**Tuning the mean nearest-neighbour distance of Si7Sn3C2 (P3m1) by pressure**

My aim in this section is to find the pressure at which Si7Sn3C2 (P3m1) attains a mean nearest-neighbour distance of 2.2016 Å, to within 0.0030 Å. The calculations were done with PET-OMAD-S, using UPET. The available data are limited to the settings 0, 2, 4, 6 and 8 GPa.

The run at 0 GPa, with which I began, gives 2.2552 Å.
The search has so far produced a value that is too high. As pressure usually brings the atoms closer together, the setting to try next is 2 GPa. Its result is 2.2390 Å.
The straight line through the previous two results meets the target near 6.6 GPa. I chose 6 GPa as the closest setting and obtained 2.2116 Å.
A straight line through the last two runs reaches the target at about 7.5 GPa. The nearest available setting is 8 GPa, and there I obtain 2.1995 Å.
This lies within the tolerance of the target, so I end the search here, after four runs.